The question here is at which share of Si replaced by Ge the lattice parameter c of Si2N2O (Cmc2_1) reaches 4.96 Å, within 0.01 Å. We answer it with LDA calculations in the unnamed code. The calculations are restricted to the following settings: 0, 25, 50, 75 and 100 %.

The initial setting is 75 %, and it gives 5.02 Å. The value is above the target. Since one run alone does not indicate the direction, we try 50 %, which gives 4.95 Å.

This lies within the tolerance, which completes the search. For reference, interpolation between the runs gives about 53.6 % as the setting for exactly 4.96 Å.